A search of crystals of space group P4/mmm for a prescribed density

This entry searches 13 crystals of space group P4/mmm for a density of 4.77 g/cm³, allowing a deviation of 0.30 g/cm³. Each candidate is calculated separately with PBEsol in Quantum ESPRESSO.

The mean atomic mass is already known for each candidate and is listed below:

| candidate | mean atomic mass (u) |
|---|---|
| Ni4CuAgSn2 | 80.45 |
| ZrSnPb2O6 | 72.03 |
| Sr2TiSnO6 | 43.78 |
| Ca2TiMnO6 | 27.90 |
| KAg | 73.48 |
| GaAuRu2 | 117.21 |
| CoCu5 | 62.78 |
| ZrTi2PbO6 | 49.02 |
| BiHF2 | 62.00 |
| Ca2FeNiO6 | 29.07 |
| HfTiN2 | 63.59 |
| Ba2ZrHfO6 | 64.04 |
| MnFeNi5Pt | 74.92 |

The selection is guided by a trend found earlier for crystals of space group P4/mmm: those with a higher mean atomic mass tend to have a higher density.

The first calculation concerns Ni4CuAgSn2, and the result is 9.93 g/cm³. Since the value is too high, Sr2TiSnO6 is calculated next, its mean atomic mass (43.78 u) being lower. The result is 5.77 g/cm³. A straight line through the last two results places the target at a mean atomic mass of about 34.97 u. Of the remaining candidates, Ca2FeNiO6 comes nearest (29.07 u), and it gives 4.74 g/cm³. Since this result is within the tolerance, the crystal in question is the one looked for.